The task is to find, among 15 films that contain potassium, one with an ionisation energy of 5.456 eV, within 0.200 eV. Candidates are calculated one by one with HSE06@PBE in GPAW 26.7.0. The crystal structures were relaxed beforehand with r2SCAN. Earlier calculations give the band gap for each candidate. The values are listed below.

```
candidate	crystal structure	film	band gap (eV)
K2Te(111)	antifluorite	14.3 Å	2.751
CsKF2(110)	P4/mmm	5.7 Å	6.125
K5Br2Cl3(100)	C2/m	19.9 Å	5.078
CsK2I3(001)	–	12 Å, K at the surface	4.438
KAuS(100)	Cmcm	12.5 Å	2.966
KLuS2(11-20)	R-3m	4.0 Å	3.989
K2NaAlF6(110)	Fm-3m	8.6 Å	7.417
KClO3(11-20)	R3m	5.7 Å	6.835
K2S(111)	antifluorite	4.2 Å	2.701
KSeCN(010)	Pbcm	6.7 Å	4.696
K4HfCS6(010)	Imm2	17.0 Å	2.719
KBiS2(10-10)	R-3m	7.2 Å	1.054
KYS2(11-20)	R-3m	8.1 Å	3.664
KSb2(010)	C2/m	6.3 Å	0.152
KBrO3(11-20)	R3m	11.9 Å	5.478
```

For films that contain potassium, band gap and ionisation energy mostly rise together in earlier results. A larger band gap thus points to a higher ionisation energy. This rule is limited to films that contain potassium. First comes KBrO3(11-20). The calculated ionisation energy is 7.518 eV. The result is above the target, so we pick a crystal with a smaller band gap. This is KAuS(100), with 2.966 eV. It yields 5.126 eV. By a linear estimate, the target corresponds to a band gap of about 3.313 eV. Among those left, KYS2(11-20) (3.664 eV) is closest. The calculation gives 5.382 eV. This crystal meets the target. No further candidates are needed.